The goal here is to find the share of S replaced by O at which VWMo2S8 (Cm) has a lattice parameter c of 5.4695 Å, within 0.0300 Å. We answer this with PBE+D3(BJ), using the unnamed plane-wave code. You may choose only among 0, 25, 62.5, 87.5 and 100 %, since no other settings can be run.

We start at 87.5 %. This gives 4.9067 Å. We are below the target, but one run cannot tell us the direction. A second run at 25 % gives 5.2933 Å. The direction is right and the step too small. The next run, at 0 %, gives 5.4608 Å. With this result close enough to 5.4695 Å, the search ends after three runs.